## ZrSn2S6 (single layer): adjusting biaxial strain in its plane to reach a chosen ionisation energy

Goal: find the biaxial strain in its plane at which the ionisation energy of ZrSn2S6 (single layer) reaches 6.94 eV, within 0.01 eV. We run PBE calculations in CP2K 2026.2. The only settings we can calculate are -1, -0.5, 0, +0.5 and +1 %.

We start at 0 % and get 6.90 eV. That is too low, and one run does not show which way to go. A second run at −1 % gives 6.83 eV.

From the last two runs a straight line gives roughly +0.57 %. We take +0.5 % as the nearest setting. Result: 6.94 eV. This is within the tolerance, so the search stops here.